Locating the pressure at which ScP2S4I (P4/mmm) reaches a set volume per atom

At which pressure does the volume per atom of ScP2S4I (P4/mmm) reach 22.9 Å³, within 0.1 Å³? We answer this with PET-MAD-S 1.6 calculations in UPET 0.3.1. We can run the calculation at 0, 1.5, 3, 4.5 and 6 GPa, but not at any other setting.

The first run, at 6 GPa, gives 22.5 Å³.

Setting 4.5 GPa is tried next and gives 22.9 Å³. The choice follows from the last result being too low, since pressure lowers the volume per atom.

The result is close enough to 22.9 Å³, and no further runs are needed.